Finding the pressure that gives As4SeO (Pc) a target density

Calculations with r2SCAN+D3(BJ) in VASP 6.6.1 are used to find the pressure at which As4SeO (Pc) has a density of 5.765 g/cm³, within 0.030 g/cm³. Calculations can be performed at 0, 1, 2, 3 and 4 GPa only.

The first run, at 0 GPa, gives 5.375 g/cm³. The result is too low, and because pressure raises the density, the search moves to 2 GPa. This run gives 5.662 g/cm³. Drawing a straight line through the last two results puts the target near 2.7 GPa. The next run uses 3 GPa and gives 5.776 g/cm³. This is within the tolerance of the target, and the search ends after three runs.